We determine the thickness of a film with (001) faces at which the electron affinity of SiO2 (P4_12_12) reaches 4.368 eV, within 0.007 eV, using PBE calculations in GPAW 26.7.0. Calculations are available only at 7.1, 8.8, 10.6 and 12.4 Å.

A first run at 8.8 Å returns 4.456 eV.

The value is too high. One run cannot indicate the direction, so we add a second run at 7.1 Å, which gives 4.506 eV.

The change went the wrong way. Reversing to 10.6 Å gives 4.407 eV.

The last step moved in the right direction but not far enough, so the next run is at 12.4 Å, further on. It gives 4.365 eV.

With this, the search for 4.368 eV is complete after four runs.

The following table summarizes all runs in the order in which they were carried out.

| thickness (Å) | electron affinity (eV) |
|---|---|
| 8.8 | 4.456 |
| 7.1 | 4.506 |
| 10.6 | 4.407 |
| 12.4 | 4.365 |